Tuning the band gap of SiC (zinc blende) by shear strain ε_xy

The aim was to find the shear strain ε_xy at which SiC (zinc blende) attained a band gap of 1.61 eV within 0.01 eV. Calculations were performed with r2SCAN in the unnamed code. Only the settings 0, +0.29, +0.57, +0.86, +1.14, +1.43, +1.71 and +2 % were available for the calculations.

The starting point was +1.43 %, with a result of 1.53 eV. The value so far was too low, so a second calculation was performed at +1.71 % to determine the direction. This gave 1.48 eV. A straight line through the last two runs reached the target at about +0.98 %. The nearest available setting, +0.86 %, gave 1.61 eV. This value fell within the tolerance, so the search was concluded after three runs.